## Screening crystals that contain niobium by their formation energy

This search asks which of 12 crystals that contain niobium reaches a formation energy of -0.6439 eV/atom, within 0.0900 eV/atom. We use PBE in Quantum ESPRESSO and calculate one candidate at a time.

For each candidate we already know the mean atomic mass, as the following table shows.

```
candidate,structure,mean atomic mass (u)
Ta3Nb2VN6,P-6,71.97
NbWO5,Amm2,50.96
TaNb2B2,P4/mbm,77.68
NbCuWO6,R3,48.48
NaNbO3,Cmcm,32.78
Nb2W3C2N3,P-6m2,80.34
Nb2O5,P2/m,37.97
TaNbN2,Ama2,75.47
TaNb5N6,Cm,60.79
NbW4,R-3m,165.65
ZrTiNbN3,I4mm,45.67
Sc2TaNbO8,I-4,40.98
```

A useful guide here comes from earlier results for crystals that contain niobium. In these, a higher mean atomic mass is mostly found together with a higher formation energy, and we chose candidates accordingly. Our first choice is NbW4, with a calculated formation energy of -0.0556 eV/atom. That is too high. The next candidate should have a lower mean atomic mass, so we choose Nb2W3C2N3, with 80.34 u, and obtain -0.4675 eV/atom. If the result changes linearly with the mean atomic mass through the last two points, the target lies at about 43.81 u. We therefore take ZrTiNbN3, whose mean atomic mass of 45.67 u is the closest left, and get -1.4714 eV/atom. A linear estimate from the last two results points to a mean atomic mass of roughly 74.25 u. Among the crystals not yet calculated, TaNbN2 is nearest at 75.47 u, and we obtain -1.1643 eV/atom. This is too low, so we next take a crystal with a higher mean atomic mass: TaNb2B2, whose mean atomic mass is 77.68 u. It gives -0.6703 eV/atom. This crystal is therefore the one we set out to find, with -0.6439 eV/atom as the target, and no further candidates needed checking.